We vary the share of Se replaced by S for ZrHfSe4 (single layer). The goal is a lattice parameter b of 6.3946 Å, within 0.0100 Å. The calculations use PBE in GPAW. The runs are limited to 0, 37.5, 62.5, 75 and 100 %.

A first run at 0 % gives 6.5553 Å. The first run was made at an extreme setting. Its result was too high. That leaves only the settings on one side. The next choice is 37.5 %, which gives 6.4725 Å. A linear estimate from the last two runs points to about 73 %. We take the nearest setting, 75 %. The result is 6.3963 Å. This value is close enough to the target. No further runs are needed.